Finding a crystal among crystals of space group Pmmm that has the wanted density of states near the Fermi level

The aim is to find, among 13 crystals of space group Pmmm, one with a density of states near the Fermi level of 0.49 states/eV per atom, within 0.04 states/eV per atom. We calculate the density of states near the Fermi level for one candidate at a time with PBEsol in VASP. Earlier calculations give the volume per atom of each candidate, listed below.

| candidate | volume per atom (Å³) |
|---|---|
| Mn4Fe3Pt | 10.80 |
| AlGaCu | 15.89 |
| Cr3AlB4 | 8.51 |
| MnNiPdPt | 13.23 |
| FeCoNiPd | 11.77 |
| HfMoB4 | 9.16 |
| NbW2Mo | 15.99 |
| AlCo2Pt | 12.25 |
| Co2Ni4PdPt | 11.62 |
| MnNi2Pt | 12.11 |
| GaCdCu | 17.76 |
| Ti3NbSi2Ge2 | 15.19 |
| LiLaGeP2 | 18.80 |

For crystals of space group Pmmm, earlier results point to a rule: a larger volume per atom usually means a lower density of states near the Fermi level. That guides the choice of candidates.

We start with HfMoB4, which gives 0.35 states/eV per atom.

Too low. We move to a smaller volume per atom and try Cr3AlB4 (8.51 Å³), which gives 0.48 states/eV per atom.

That matches the target of 0.49 states/eV per atom, so the search ends here.